Dependence of the volume per atom of NbGaO4 (I-4m2) on share of Nb replaced by Ta

The share of Nb replaced by Ta required for the volume per atom of NbGaO4 (I-4m2) to reach 12.709 Å³, within a tolerance of 0.008 Å³, is located by a series of MACE-MPA-0 runs in MACE 0.3.16. Calculations were restricted to 0, 25, 50, 75 and 100 %.

An initial run at 50 % yields 12.618 Å³. Since the value is too low and its dependence on the setting is not yet known, a run at 100 % is added, giving 12.542 Å³.

As the value moved away from the target, the search is turned around, and the next run at 0 % yields 12.707 Å³. With this value, the target of 12.709 Å³ is reached within the tolerance after three runs, and the search was stopped.